**A search over crystals of four elements for a given effective electron mass**

Using PBEsol+U in VASP 6.6.1, the effective electron mass of 10 crystals of four elements is calculated one at a time until one comes to 0.369 mₑ, within 0.020 mₑ. The structures used here come from an earlier relaxation with PBE, not with the method used for these values.

Earlier calculations give the band gap for every candidate, as follows:

```
candidate	band gap (eV)
Ca2Zn3Te3Se2 (R3m)	0.62
Lu2AlGaO6 (R3)	4.05
MgCdCo4O8 (F-43m)	2.31
Sc2AlGaO6 (R3)	4.45
Mg2HfTiO6 (P4/mmm)	0.53
NaLaZr2O6 (Cmmm)	2.60
LaGa2BiO6 (R32)	2.31
ZrHfGe2O8 (Pm)	1.74
BaSn2PbO6 (Amm2)	0.63
SrCaSn2O6 (P4/mmm)	1.08
```

Earlier results for crystals of four elements show that those with a larger band gap mostly have a larger effective electron mass, so I used that to guide the choice. The first calculation, for SrCaSn2O6, gave 0.186 mₑ. Too low, so the search moved to a larger band gap. The next candidate, MgCdCo4O8 with 2.31 eV, gave 0.859 mₑ. A straight line through the last two results puts the target at a band gap of about 1.41 eV. Of the candidates left, ZrHfGe2O8 comes nearest, at 1.74 eV, and it gave 0.358 mₑ. That matches the target of 0.369 mₑ within the tolerance, so this is the crystal I was looking for. It took three runs to find it.